The question here is which biaxial strain in the (0001) plane brings the mean nearest-neighbour distance of Zr2CN (R-3m) to 2.3336 Å, with a tolerance of 0.0020 Å. The runs were done with r2SCAN in VASP. Runs are possible only at the following settings: 0, +1, +2 and +3 %.

Starting at 0 %, we get 2.3219 Å. The current result is too low. We know that stretching a crystal usually moves its atoms apart, so we move to +2 %, and the value there is 2.3451 Å. A straight line through the two latest results hits the target at about +1.0 %. The closest setting is +1 %, with a result of 2.3334 Å. The result lies within the tolerance, and the search is done after three runs.